# Finding the share of Ta replaced by Mo that gives TaC (rock salt) a chosen density of states near the Fermi level

This part searches for a value of the share of Ta replaced by Mo that brings the density of states near the Fermi level of TaC (rock salt) to 0.61 states/eV per atom. Results within 0.02 states/eV per atom count as a match. The method is r2SCAN, and the program is GPAW 26.7.0. We were limited to runs at 0, 25, 50, 75 and 100 %.

I started at 25 %. This gives 0.40 states/eV per atom. The result is below the target. With only one run, the direction is not yet known. A second run at 0 % gives 0.30 states/eV per atom. I drew a straight line through the last two results. It meets the target at about 77 %. The nearest setting is 75 %, which gives 0.54 states/eV per atom. The last two runs define a straight line. This line reaches the target at roughly 97 %. The run at the nearest setting, 100 %, gives 0.61 states/eV per atom. The target of 0.61 states/eV per atom is met within the tolerance. The search took four runs.